### Finding the biaxial strain in the (10-10) plane that gives YZnGaO4 (R3m) the wanted strain normal to the plane

Our goal here: a strain normal to the plane of 0.837 % for YZnGaO4 (R3m), within 0.200 %, by choosing the right biaxial strain in the (10-10) plane. All runs are done with SevenNet-0 in SevenNet. Calculations are limited to this set: -1.6, -0.8, +0.8 and +1.6 %.

At +0.8 %, our first calculation gives −0.876 %. A value that is too low has to be corrected, and because a crystal that is stretched in a plane usually gets thinner across it, the correction means going to −0.8 %. That run gives 0.905 %. This is within the tolerance of the target, so the search stops here.